Which of the crystals of space group Imma that contain oxygen has the volume per atom we want

Out of 16 crystals of space group Imma that contain oxygen, we want the one with a volume per atom of 11.59 Å³, give or take 0.20 Å³. Each candidate gets its own SevenNet-0 run in SevenNet.

We don't have to calculate the mean atomic mass. It's already known for every candidate:

| candidate | mean atomic mass (u) |
|---|---|
| AlCuSnO4 | 39.03 |
| ScZnGaO4 | 34.87 |
| ZnCdGeO4 | 44.92 |
| Li2NiCuO4 | 25.01 |
| InCuSnO4 | 51.58 |
| SrSnO3 | 50.87 |
| ZnCdSiO4 | 38.55 |
| BaZrTi2O7 | 39.66 |
| SrPbO3 | 68.56 |
| Sn2BiSbO7 | 61.83 |
| Be4SO3 | 14.51 |
| Zr2CO | 52.61 |
| YAlO3 | 32.78 |
| CaTa2SnO7 | 57.52 |
| AlInCdO4 | 45.46 |
| ZnCdSnO4 | 51.50 |

In crystals of space group Imma that contain oxygen, earlier results link the two. A higher mean atomic mass mostly means a larger volume per atom. We let that steer the choice.

The first run is SrSnO3, and it gives 13.79 Å³.

The value is too high, so we move to a lower mean atomic mass. We take ScZnGaO4 (34.87 u) and get 11.56 Å³.

That is within the tolerance of the target. So we have found it, after two runs.